### Searching crystals that contain bismuth for a target band gap

Among 13 crystals that contain bismuth, we want one whose band gap comes to 3.606 eV, within 0.100 eV. Calculations run one candidate at a time with HSE06@PBE in GPAW 26.7.0. Before these calculations, all structures were relaxed with PBE+D3(BJ).

The table below lists the mean atomic mass of each candidate, which is already known.

```json
[
  {"candidate": "BiSbSe2I2", "structure": "Pmc2_1", "mean atomic mass (u)": 123.7},
  {"candidate": "AlBiO3", "structure": "P4mm", "mean atomic mass (u)": 56.8},
  {"candidate": "YBiI6", "structure": "R3", "mean atomic mass (u)": 132.4},
  {"candidate": "Bi4Sb4Te6Se3S3", "structure": "Pm", "mean atomic mass (u)": 121.1},
  {"candidate": "Bi2Sb2Te5S", "structure": "Pm", "mean atomic mass (u)": 133.2},
  {"candidate": "Zn3Bi2S2Cl8", "structure": "C2/m", "mean atomic mass (u)": 64.1},
  {"candidate": "BiSbS3", "structure": "P2_1/m", "mean atomic mass (u)": 85.4},
  {"candidate": "Bi4BrCl3O4", "structure": "Amm2", "mean atomic mass (u)": 90.5},
  {"candidate": "Bi3SbTe5Se", "structure": "Pm", "mean atomic mass (u)": 146.6},
  {"candidate": "BiBr3", "structure": "P-31m", "mean atomic mass (u)": 112.2},
  {"candidate": "Bi4Sb4TeSe6S5", "structure": "Pm", "mean atomic mass (u)": 104.2},
  {"candidate": "LiBiCl4", "structure": "C2/m", "mean atomic mass (u)": 59.6},
  {"candidate": "TaBiCl8", "structure": "P2", "mean atomic mass (u)": 67.4}
]
```

Among crystals that contain bismuth, a higher mean atomic mass has mostly gone with a smaller band gap in earlier results. We use that to guide the choice.

We start with TaBiCl8, which gives a band gap of 3.472 eV.

Too low a value calls for a lower mean atomic mass. The candidate LiBiCl4, with 59.6 u, is calculated next and gives 3.739 eV.

The linear estimate from the last two results is a mean atomic mass of about 63.5 u. We take Zn3Bi2S2Cl8, at 64.1 u the nearest one left, and get 3.683 eV.

So this is the one, and no further candidates need checking.